# Cd3TeSeS (P3m1): adjusting biaxial strain in the (0001) plane to reach a set minimum direct gap

We looked for the biaxial strain in the (0001) plane at which Cd3TeSeS (P3m1) has a minimum direct gap of 1.222 eV, to within 0.009 eV, using PBEsol0 in PySCF 2.15.1. Before these calculations, all structures had already been relaxed with r2SCAN. Calculations could be set up at -1.5, 0, +1.5 and +3 % and at no other settings.

A first run was made at 0 % and gave 1.163 eV. Too low. With only one point the direction was unclear, so we ran a second calculation at +1.5 %, which gave 1.221 eV. The value was within the tolerance, so we stopped after two runs.